**Pressure and the maximum zone-centre phonon frequency without LO shift of LiBi (P4/mmm)**

The aim is to find the pressure at which LiBi (P4/mmm) has a maximum zone-centre phonon frequency without LO shift of 285.12 cm⁻¹ within 2.00 cm⁻¹, using PBEsol calculations in VASP. Runs are available only at 0, 1, 2 and 4 GPa.

We begin at 0 GPa and obtain 270.16 cm⁻¹. The first result, obtained at the outermost setting, is under the target. All remaining settings therefore lie in one direction, and the next run, with 2 GPa, gives 289.95 cm⁻¹. With the target bracketed by 0 GPa and 2 GPa, the setting 1 GPa between them comes next. It yields 280.76 cm⁻¹. Neither 1 GPa nor 2 GPa gives a result within the tolerance, although the target of 285.12 cm⁻¹ falls between them. These are neighbouring settings, so no other choice remains. The closest result is 280.76 cm⁻¹, for 1 GPa, and a straight line between the two points reaches the target at about 1.5 GPa.